Our aim is to find the share of Cs replaced by Rb at which CsPbBr3 (Pnma) has a volume per atom of 36.72 Å³, within 0.10 Å³. To this end we carry out a series of PBEsol calculations in the unnamed plane-wave code. We should keep in mind that runs are possible only at 0, 25, 50, 75 and 100 %.

The first run, at 25 %, gives 36.20 Å³. That lies below the target. With only one run we do not yet know which way to move, so we add a run at 75 %, which yields 35.18 Å³.

Having gone the wrong way with the last step, we now run at 0 %, on the other side, and obtain 36.71 Å³. That falls within the tolerance, so no further runs are needed, and the search is complete after three runs.